The question here is which of 9 crystals of space group Cm has an extinction coefficient at 589 nm of 3.416, within 0.100. The extinction coefficient at 589 nm is calculated one candidate at a time with PBEsol in VASP 6.6.1. The table below lists the band gap of each candidate, taken from earlier calculations.

| candidate | band gap (eV) |
|---|---|
| YScC3N6 | 2.01 |
| LuScC3N6 | 1.93 |
| BaSrSb2O6 | 0.80 |
| ZrWMoO8 | 2.78 |
| ScInC3N6 | 1.49 |
| Ag4TeSe3S2 | 0.00 |
| Ag4TeSeS4 | 0.00 |
| BaSrBi2O6 | 0.15 |
| CaNbVO6 | 2.61 |

For crystals of space group Cm, previous calculations suggest that a larger band gap usually goes together with a smaller value of the extinction coefficient at 589 nm. The search made use of this trend.

CaNbVO6 is calculated first, with a result of 0.000.

Since the result is below the target, a crystal with a smaller band gap is chosen next. This is Ag4TeSe3S2, whose band gap is 0.00 eV, and it gives 3.469.

Since this lies within the tolerance, this crystal is the one being searched for.